Determination of the pressure at which In2TeS (Ima2) attains a target change in volume per atom

The aim was to find the pressure at which the change in volume per atom of In2TeS (Ima2) reached −5.62 % within 0.60 %. This was determined from r2SCAN calculations in VASP 6.6.1. The grid of settings comprised 1, 2, 3 and 4 GPa only.

The initial setting was 3 GPa, giving −9.39 %.
The value was too low. To establish which way to proceed, a second run was carried out at 4 GPa, with the result −11.69 %.
The straight line through the previous two runs crossed the target at about 1.4 GPa. At 1 GPa, the setting nearest to this, the value was −3.76 %.
From the last two points, a linear estimate put the target at roughly 1.7 GPa. The closest setting, 2 GPa, was used next and gave −6.81 %.
The search ended without a suitable setting. The results for the neighbouring settings 1 GPa and 2 GPa bracketed the target of −5.62 %, yet both lay outside the tolerance. Of the two, 2 GPa came closest, giving −6.81 %, and a straight line between them reached the target at roughly 1.6 GPa.